**Pressure required for a given volume per atom of Pb6SeS5 (C2/m)**

At which pressure does the volume per atom of Pb6SeS5 (C2/m) equal 26.476 Å³, within 0.080 Å³? TPSS calculations in VASP are used to answer this. Runs are available at 0, 1, 2 and 4 GPa and at no intermediate or further settings.

A first run at 0 GPa results in 27.089 Å³. It is known that pressure lowers the volume per atom. With the current value too high, this points to 2 GPa as the next setting. The run gave 26.212 Å³. The straight line through the two most recent results crosses the target at about 1.4 GPa. At 1 GPa, the nearest setting available, the result is 26.630 Å³. No available setting meets the target. The neighbouring settings 1 GPa and 2 GPa give results on either side of 26.476 Å³, both outside the tolerance. 1 GPa comes closest with 26.630 Å³, and linear interpolation places the target at about 1.4 GPa.

The following table gives every run described above, in the order performed.

| pressure (GPa) | volume per atom (Å³) |
|---|---|
| 0 | 27.089 |
| 2 | 26.212 |
| 1 | 26.630 |